## Finding a given minimum optical phonon frequency among crystals of space group P-4m2

I looked for a crystal among 10 crystals of space group P-4m2 with a minimum optical phonon frequency of 48 cm⁻¹ within 5 cm⁻¹, calculating one candidate at a time with AM05 in SIESTA 5.4.2. For each candidate, the bulk modulus is known from previous calculations:

```json
[
  {"candidate": "Al4AsP3", "bulk modulus (GPa)": 80},
  {"candidate": "Rb3K3Ag2O2", "bulk modulus (GPa)": 18},
  {"candidate": "GaBN2", "bulk modulus (GPa)": 261},
  {"candidate": "Rb3K3Cu2O2", "bulk modulus (GPa)": 20},
  {"candidate": "NaAgHgTe2", "bulk modulus (GPa)": 39},
  {"candidate": "YGaN2", "bulk modulus (GPa)": 131},
  {"candidate": "Al2SbP", "bulk modulus (GPa)": 65},
  {"candidate": "GaInSb2", "bulk modulus (GPa)": 44},
  {"candidate": "KMgScN2", "bulk modulus (GPa)": 50},
  {"candidate": "In2SbP", "bulk modulus (GPa)": 49}
]
```

Among crystals of space group P-4m2, a higher bulk modulus has mostly gone with a higher minimum optical phonon frequency in earlier results. That guided the choice here.

1. I started with Rb3K3Cu2O2. Its minimum optical phonon frequency comes out as 33 cm⁻¹.
2. That is too low, so the next candidate has a higher bulk modulus: NaAgHgTe2, at 39 GPa. It gives 27 cm⁻¹.
3. Contrary to expectation from bulk modulus, the result for NaAgHgTe2 lies further from the target. The search continues with another candidate. Since the value is too low, the next choice is KMgScN2, whose bulk modulus is higher at 50 GPa. The result is 55 cm⁻¹.
4. Too high. I moved to a lower bulk modulus with GaInSb2 (44 GPa), which gives 46 cm⁻¹.

So this crystal is the one that was wanted, and no further candidates need to be checked.